The thickness of a film with (001) faces at which the minimum direct gap of LiF (rock salt) reaches 7.073 eV, within 0.004 eV, is sought by calculations with PBEsol in ABINIT. Calculations are available for 4, 10, 16 and 22 Å only.

The search is started at 4 Å, which gives 7.010 eV. Since the value at the extreme setting was already too low, the search is limited to the settings on one side. 10 Å is tried next and gives 7.074 eV. This result lies within the tolerance, so no further runs are made.